The question addressed was which of 14 crystals of space group Cm attains a mean nearest-neighbour distance of 2.8000 Å, within 0.0300 Å. The mean nearest-neighbour distance was calculated successively for single candidates, using PBEsol with the unnamed code.

Known values of the mean atomic mass for the candidates are listed as follows.

```
candidate      mean atomic mass (u)
Al2GaSb2P                        66
In7Sb4As3                       108
AlGaIn4P6                        62
Al2HgSn                          93
ZnHgSe2                         106
Ga4Sb2AsP                        79
GeSn2Te3Se                      110
GaIn7Sb7N                       109
Ge3TeSeS                         76
Al4SbAs3                         57
Si5Ge3                           45
Al2Ga3InAs4N2                    59
Gd2AlGaO6                        51
In6SbP5                          80
```

Since, for crystals of space group Cm, a higher mean atomic mass has mostly been accompanied by a larger mean nearest-neighbour distance in earlier results, candidates are chosen with this in view. The first candidate was Al2GaSb2P, for which a mean nearest-neighbour distance of 2.4662 Å was obtained. A result below the target was obtained, so ZnHgSe2 was selected, having a higher mean atomic mass of 106 u. The calculation gave 2.4973 Å. The value falls short of the target. Accordingly, GeSn2Te3Se, whose mean atomic mass is higher at 110 u, was calculated next and yielded 2.8279 Å. The target of 2.8000 Å is thus met within the tolerance, and the search is concluded after three runs.